To find the pressure for which the Fermi velocity of VB2 (P6/mmm) is 5.15 ×10⁵ m/s (within 0.02 ×10⁵ m/s), I ran a series of PBE calculations in SIESTA 5.4.2. Only 0, 5, 10 and 15 GPa can be used as settings.

A first run at 0 GPa results in 4.83 ×10⁵ m/s. The value from the first run, taken at an end of the range, was too low. The settings left to try all lie on the same side of it. Of these, 5 GPa is next, with a result of 4.94 ×10⁵ m/s.

A linear estimate from the last two points gives about 14.5 GPa, so I chose the nearest available setting, 15 GPa. This yields 5.16 ×10⁵ m/s. The value is within the tolerance, so the search was complete after three runs.